# Which of the crystals of space group Immm has the wanted volume per atom

You want to know which of 8 crystals of space group Immm comes to a volume per atom of 10.364 Å³, give or take 0.700 Å³. I work through them one at a time with PBEsol in VASP 6.6.1.

Here is the known mean atomic mass of every candidate.

```
candidate	mean atomic mass (u)
HgPb2Se3	141.98
Mn3B4	29.72
Mn3Al4	38.96
Sc3RhC4	35.73
Cs3BrCl2	91.59
Ti3CN2	30.60
Mn3Ga4	63.39
HfV4N5	45.23
```

For crystals of space group Immm, earlier results show the mean atomic mass and the volume per atom mostly rising together. I use this to pick the next candidate.

First comes Cs3BrCl2. Its volume per atom is 42.924 Å³. Too high, so I move to a lower mean atomic mass. Mn3B4 has 29.72 u and comes out at 7.726 Å³. From the last two results, a straight line gives about 34.36 u for the mean atomic mass. I take Sc3RhC4 (35.73 u), the nearest candidate left, and get 11.351 Å³. That is too high, so I take a crystal with a lower mean atomic mass next: Ti3CN2, whose mean atomic mass is 30.60 u. It gives 9.494 Å³. After four runs, the search ends without a match. The results so far and the rule behind the search point to a crystal with a mean atomic mass between 30.60 u and 35.73 u, but none of the untried candidates lies in that range. The closest value comes from Ti3CN2, at 9.494 Å³.